This search looks for the pressure that gives H3C4S2NO (P-1) a lattice parameter a of 4.40 Å. The tolerance is 0.02 Å. Each run uses rVV10 in the unnamed code. Settings are fixed in advance. They are 0, 1.5, 3 and 6 GPa, and runs are possible at these only.

First run: at 0 GPa, the value is 4.73 Å. So far the result is too high. Since pressure usually shortens the lattice parameters, the search moves to 3 GPa. That run gives 4.53 Å.

The last two runs suggest, on a straight line, a setting of about 4.9 GPa. The nearest available one is 6 GPa. At 6 GPa, the value is 4.41 Å. The target is met. The search ends here, after three runs.